For Cu2SnS3 (Cc), the question is what biaxial strain in the (001) plane gives a density of 4.75 g/cm³, within 0.01 g/cm³. Runs at different settings were calculated in SevenNet 0.13.0 with SevenNet-0. Calculations can only be carried out at the following settings: -2.4, -1.2, 0, +1.2 and +2.4 %.

At 0 %, the first calculation gives 4.63 g/cm³. Because stretching a crystal usually lowers its density, and the value at this point is too low, it makes sense to move to -2.4 %. This run gave 4.75 g/cm³. The result is within the tolerance, so the search is complete after two runs.